At which strain along the line at right angles to a shortest lattice vector under uniaxial stress does the mean nearest-neighbour distance of C (single layer) reach 1.432 Å, within 0.001 Å? We answer this with PBE calculations in CP2K 2026.2. The available runs cover 0, +1.2, +2.4 and +4.8 %, and no other settings.

At 0 %, the first calculation gives 1.425 Å. At this point the result is too low, and stretching a crystal usually moves its atoms apart. The search therefore continues with +2.4 %, which yields 1.432 Å. That is close enough: +2.4 % gives 1.432 Å, within the tolerance. The search is finished after two runs.